The aim was to find the biaxial strain in its plane at which the band gap of MoTe2 (single layer) reached 0.825 eV within 0.010 eV. This was determined from PBE calculations in GPAW. The grid of settings comprised 0, +1.2, +2.4 and +3.6 % only.

The first run, at 0 %, gave 1.079 eV. A value that was too high came from the first run, which used an extreme setting. The remaining settings all lay on one side, so +1.2 % was taken next, with a result of 0.987 eV. The straight line through the previous two runs crossed the target at about +3.3 %. At +3.6 %, the setting nearest to this, the value was 0.829 eV. The value was within the tolerance, and the search was complete after three runs.